Runs with PBEsol+D3 in PySCF are used to find the strain along [111] under uniaxial stress at which MgO (rock salt) reaches a band gap of 4.157 eV. A deviation of up to 0.020 eV is accepted. These calculations start from structures already relaxed with PBEsol. Calculations can be done for 0, +1, +2 and +3 % and for no other setting.

The first run, at 0 %, gives 4.470 eV. The first run at an extreme setting gave a value that was too high. This leaves settings on one side only. We therefore try +1 %. The result is 4.369 eV. By a linear estimate, the target lies at about +3.1 %. The next run is at +3 %, the nearest available setting. It yields 4.151 eV. The result lies within the tolerance. No further runs are needed.